Take BiSb3Te4Se2 (R3m). Which biaxial strain in the (0001) plane gives it a volume per atom of 28.66 Å³, to within 0.06 Å³? We'll find out by running LDA in CP2K. We can't pick any setting we like. We can run at -4.5, -3, -1.5 and 0 %, and only there.

First run: 0 %. Result: 29.91 Å³.

Our value is too high. Because stretching a crystal usually gives it more volume, the next step is -3 %. It gives 29.11 Å³.

Put a straight line through those two points. The target sits at roughly -4.7 %. We run -4.5 %, the nearest setting, and get 28.67 Å³.

This one is within the tolerance. So we are finished. It took three runs.